Search over biaxial strain in the (001) plane for a given density of Ba2MgWO6 (Fm-3m)

The runs below seek the biaxial strain in the (001) plane at which Ba2MgWO6 (Fm-3m) has a density of 6.80 g/cm³, within 0.01 g/cm³. All of them were carried out with CHGNet 0.3.0 in the chgnet package. Runs can be carried out at -0.8, 0, +0.8 and +1.6 % and at no other settings.

At 0 %, the starting point, the calculation yields 6.90 g/cm³.

The result up to here was too high. Given that stretching a crystal usually lowers its density, the appropriate next setting was +1.6 %, and it gave 6.80 g/cm³. With this the search was complete, since the result is within the tolerance.